To find the thickness of a film with (100) faces at which ZrSiS (P4/nmm) has a surface energy of 1.870 J/m² (within 0.007 J/m²), I ran a series of PET-OMAD-S calculations with UPET 0.3.1. The choice is restricted to 5.3, 8.9, 12.4 and 16 Å, since those are the only settings at which runs can be made.

Starting at 12.4 Å, the calculation yields 1.734 J/m². The value is below the target. With only one run there is no way to know which direction helps, so a second calculation at 8.9 Å follows and yields 1.761 J/m².

The change was in the right direction, though not enough of it, so the next run continues to 5.3 Å. The result is 1.867 J/m². That falls within the tolerance, so no further runs are needed.

For reference, here are all the runs described above, in the order I made them:

```
thickness (Å)  surface energy (J/m²)
12.4                           1.734
8.9                            1.761
5.3                            1.867
```